Runs with PET-OMat-S in UPET were carried out on NiPtIr2Si4 (Pm) to find the strain along [100] under uniaxial stress that gives a density of 11.01 g/cm³, within 0.01 g/cm³. Calculations can be carried out only at the following settings: -1.2, 0, +1.2 and +2.4 %.

A first run was made at 0 %, giving 10.97 g/cm³.

The value obtained so far is too low. Since stretching a crystal usually lowers its density, the next run is made with -1.2 %, which gives 11.01 g/cm³.

As the target is reached within the tolerance, the search is stopped. Two runs were made in all.